The density of MgZn4S5 (R3m) as a function of biaxial strain in the (0001) plane

For MgZn4S5 (R3m), we need the biaxial strain in the (0001) plane at which its density comes to 3.503 g/cm³ within 0.010 g/cm³. We find it with PBE runs in Quantum ESPRESSO 7.5. The available settings are -1.5, 0, +1.5 and +3 %, and runs are limited to these.

A first run at 0 % returns 3.581 g/cm³. It is known that stretching a crystal usually lowers its density. As the current value is too high, the search moves to +1.5 % and obtains 3.509 g/cm³. This lies within the tolerance of the target, so the search ends after two runs.